Finding a crystal of a chosen formation energy among crystals that contain vanadium

Which of 10 crystals that contain vanadium has a formation energy of -0.576 eV/atom, within 0.080 eV/atom? Candidates are calculated one after another with PBE, run in ABINIT.

Values of mean nearest-neighbour distance from earlier calculations are given for each candidate in the table below.

| candidate | structure | mean nearest-neighbour distance (Å) |
|---|---|---|
| VN | rock salt | 2.059 |
| MgVO3 | cubic perovskite | 2.028 |
| VWSi4 | P4/mmm | 2.561 |
| LiMgVO4 | Cmcm | 1.806 |
| YVSi2O8 | I-4m2 | 1.724 |
| Nb2VB6 | R-3m | 1.966 |
| V2W3N5 | P-6m2 | 2.137 |
| VGaSi2O8 | I-4m2 | 1.685 |
| NaMgVO4 | Cmcm | 1.837 |
| CaV2O6 | Fm-3m | 1.951 |

Among crystals that contain vanadium, a larger mean nearest-neighbour distance has mostly gone with a higher formation energy in earlier results. The choice is guided by this.

1. LiMgVO4 is calculated first. Its formation energy comes out as -2.524 eV/atom.
2. The result is too low, so a crystal with a larger mean nearest-neighbour distance is taken next: VWSi4, with 2.561 Å. It gives -0.381 eV/atom.
3. To bring the result down, V2W3N5 is calculated next, with a smaller mean nearest-neighbour distance of 2.137 Å. It gives -0.557 eV/atom.

The crystal sought has been found.